We look for a surface energy of 0.214 J/m², within 0.010 J/m², among 9 films that contain cadmium. The surface energy is calculated with r2SCAN in the unnamed code, one candidate at a time. From earlier calculations, each candidate has a known mean nearest-neighbour distance. The table collects them.

| candidate | crystal structure | film | mean nearest-neighbour distance (Å) |
|---|---|---|---|
| CdPbAsP(010) | Cc | 8.6 Å | 2.5877 |
| Cd2PCl(11-20) | R3m | 8.6 Å | 2.4998 |
| Mg2ZnCd2S5(100) | Imm2 | 6.0 Å | 2.3949 |
| ZnCdTe2(010) | Cm | 6.6 Å | 2.6580 |
| Cs4CdAsP(11-20) | R3m | 12.4 Å | 3.0678 |
| HgCdSe2(110) | Pmn2_1 | 11.4 Å | 2.6054 |
| CdS(11-20) | wurtzite | 4.2 Å | 2.4632 |
| CdCN2(11-20) | R-3m | 5.3 Å | 1.4708 |
| CdHgTeS(11-20) | R3m | 6.5 Å | 2.5775 |

To choose, we use what earlier results show for films that contain cadmium. Those with a larger mean nearest-neighbour distance mostly have a lower surface energy.

1. We start with HgCdSe2(110). The result is 0.247 J/m².
2. Too high. The next candidate should have a larger mean nearest-neighbour distance. We choose ZnCdTe2(010), whose mean nearest-neighbour distance is 2.6580 Å, and get 0.300 J/m².
3. The rule of thumb fails for ZnCdTe2(010). Its result is further from the target. Other things matter besides the mean nearest-neighbour distance. We go on. We are above the target. So we look for a larger mean nearest-neighbour distance. Cs4CdAsP(11-20), at 3.0678 Å, gives 0.218 J/m².

So the search ends here, after three runs. This is the crystal we wanted.